## Exercise: searching crystals with the antifluorite structure for a wanted minimum optical phonon frequency

The task is to find, among 8 crystals with the antifluorite structure, a crystal whose minimum optical phonon frequency is 216 cm⁻¹. A deviation of 10 cm⁻¹ is allowed. The calculations use AM05 in VASP 6.6.1, one crystal after another. From earlier calculations, each candidate has a known volume per atom. The table gives them.

| candidate | volume per atom (Å³) |
|---|---|
| Be2C | 6.695 |
| Mg2Ge | 21.619 |
| Zn2C | 11.262 |
| Li2O | 8.189 |
| Mg2Sn | 25.856 |
| Mg2C | 13.326 |
| Cd2C | 16.203 |
| Li2S | 15.425 |

Earlier results for crystals with the antifluorite structure show that those with a larger volume per atom mostly have a lower minimum optical phonon frequency. We use this to choose the next candidate. First we calculate Li2S. This gives 324 cm⁻¹. The value exceeds the target. Next is Mg2Ge, with a larger volume per atom, namely 21.619 Å³. The calculation gives 217 cm⁻¹. This matches the target of 216 cm⁻¹, so this crystal is the answer.